**Selecting among crystals of space group I4/mmm by maximum zone-centre phonon frequency without LO shift**

Among 9 crystals of space group I4/mmm, we seek one whose maximum zone-centre phonon frequency without LO shift is 306 cm⁻¹ within 30 cm⁻¹, calculating candidates one by one with PBE in GPAW.

The table gives the known mean atomic mass of every candidate.

```
candidate    mean atomic mass (u)
BaRu2Bi2                    151.5
Li2PdH4                      17.8
CaO2                         24.0
Na4MgTe2Cl2                  49.2
AlGa3                        59.0
NbGe2                        79.4
ScAg2                        86.9
LuPd2                       129.3
PdIr2                       163.6
```

Among crystals of space group I4/mmm, a higher mean atomic mass mostly goes with a lower maximum zone-centre phonon frequency without LO shift, according to earlier results. The search uses this trend to pick the next candidate.

NbGe2 comes first and gives 214 cm⁻¹. The value is too low, which points to a lower mean atomic mass. The next candidate, AlGa3 at 59.0 u, gives 193 cm⁻¹. Against the rule of thumb, the value for AlGa3 is further from the target than before. The mean atomic mass is therefore not all that counts, and further candidates follow. With the result below the target, the search moves to a lower mean atomic mass and takes Na4MgTe2Cl2 (49.2 u), which gives 285 cm⁻¹. This crystal meets the target of 306 cm⁻¹, so the search ends after three runs.